Finding the strain along [11-20] under uniaxial stress that gives GaAlP2 (P3m1) a chosen minimum direct gap

Using PBE in VASP, we look for the strain along [11-20] under uniaxial stress that brings the minimum direct gap of GaAlP2 (P3m1) to 1.655 eV, within 0.001 eV. Keep in mind that the settings are fixed in advance. Only -1.5, -0.75, 0, +0.75 and +1.5 % can be used.

As a starting point, we take 0 %. The result is 1.645 eV. This is too low, and a single run does not show which way to go. So a second run is made at -1.5 %. It gives 1.657 eV. Since the results at -1.5 % and 0 % lie on either side of the target, we try -0.75 %, which lies between them. This gives 1.655 eV. This meets the tolerance, and the search finishes.